# Reaching a chosen lattice parameter a in V2CO (R-3m) by adjusting the pressure

Using CP2K at the LDA level, we search for the pressure that brings the lattice parameter a of V2CO (R-3m) to 2.8957 Å within 0.0009 Å. Within this study, simulations are restricted to 0, 1.5, 3 and 6 GPa.

A first calculation at 0 GPa returns 2.9005 Å. Because pressure usually shortens the lattice parameters, a result that is too high points to 1.5 GPa as the next setting. This run gives 2.8959 Å. The result agrees with the target of 2.8957 Å within the tolerance, and the search is complete.